Finding a set minimum direct gap among crystals of three elements

Among 10 crystals of three elements, which one has a minimum direct gap of 1.412 eV, within 0.100 eV? r2SCAN calculations in VASP 6.6.1 are run for one candidate at a time. Relaxation of the structures was done earlier, with r2SCAN+D3(BJ).

The mean atomic mass of each candidate is already known:

```
candidate  structure  mean atomic mass (u)
AlB3N4          Pmm2                 14.43
AlPO4          I-42m                 20.33
HfSn2S6         C2/m                 67.59
Sb2Te2S           Cm                106.16
Sb4Te5Se          Cm                120.40
Al2Ge4O11        P-1                 30.62
AlPS4           I222                 31.03
In6Se5S           Cm                 92.99
MgSnO2        P2_1/m                 43.75
In2TeSe         P3m1                109.05
```

For crystals of three elements, earlier results indicate that the minimum direct gap is mostly smaller where the mean atomic mass is higher. The search uses this to decide which candidate to try.

1. The search starts with Sb4Te5Se. The result is 0.263 eV.
2. Too low, so the search moves to a lower mean atomic mass. In6Se5S has 92.99 u and gives 0.886 eV.
3. Linear estimate: a mean atomic mass of about 69.85 u. Nearest remaining candidate: HfSn2S6, with 67.59 u. Result: 1.468 eV.

This is the crystal searched for. The search ends.